# Locating the strain along [0001] under uniaxial stress that yields a desired minimum direct gap for Zn2SeS (R3m)

Using GPAW 26.7.0 with HSE06@PBE, we search for the strain along [0001] under uniaxial stress that brings the minimum direct gap of Zn2SeS (R3m) to 2.62 eV within 0.01 eV. The crystal structures were relaxed beforehand with PBEsol. Runs can be carried out only at -0.8, 0, +0.8 and +1.6 %, with no intermediate settings.

The search begins at 0 %, with a result of 2.58 eV. The value is too low. To learn which way to move, a second run at -0.8 % is made, giving 2.62 eV. This lies within the tolerance, and the search ends after two runs.